Searching crystals that contain tungsten for a chosen net spin moment per atom

We have 9 crystals that contain tungsten and want one with a net spin moment per atom of 0.11 μB, give or take 0.01 μB. Each candidate gets its own LDA calculation in SIESTA 5.4.2. The atomic positions and cell shapes are relaxed beforehand with PBE+D3(BJ). Earlier calculations already give the density of states near the Fermi level of each candidate, listed below.

```
candidate  structure  DOS within 0.2 eV of the Fermi level (states/eV per atom)
CrWAs2Cl2      P-6m2                                                        0.8
VWTeS3          P3m1                                                        0.5
VWTe2S2        P-6m2                                                        0.7
ReWTeS3         P3m1                                                        0.5
VWTe2Se2        P3m1                                                        0.3
ReWSe3S         P3m1                                                        0.6
NaTiWO4         P3m1                                                        0.5
VWS4           P-6m2                                                        0.5
VWSeS3          P3m1                                                        0.4
```

Earlier results for crystals that contain tungsten show that those with a higher density of states near the Fermi level mostly have a smaller net spin moment per atom. This trend guides the choice of candidates.

1. VWTeS3 goes first, with a net spin moment per atom of 0.08 μB.
2. That is too low, so we pick a crystal with a lower density of states near the Fermi level: VWSeS3, with 0.4 states/eV per atom. It gives 0.11 μB.

The result meets the target of 0.11 μB, so this crystal is the answer.